The search covers 11 crystals of space group R-3 and seeks a volume per atom of 9.16 Å³, within 0.30 Å³. Each step is one PBE calculation in GPAW 26.7.0. For all candidates, the mean atomic mass is already available:

| candidate | mean atomic mass (u) |
|---|---|
| La2TiPbO6 | 63 |
| In2O3 | 56 |
| SnPbB2O6 | 44 |
| Cr2Te3 | 97 |
| Si | 28 |
| MgSiO3 | 20 |
| NbCuO3 | 41 |
| Na2PdO6 | 28 |
| CaSnB2O6 | 28 |
| SiPbB2O6 | 35 |
| YScB2O6 | 25 |

The choice uses a trend from earlier results for crystals of space group R-3: where the mean atomic mass is higher, the volume per atom is mostly larger. The first candidate is Si. Its volume per atom comes out as 18.28 Å³. The result is above the target. A lower mean atomic mass is needed, so MgSiO3 (20 u) comes next and gives 9.12 Å³. With this result the target 9.16 Å³ is met, and this crystal is the answer.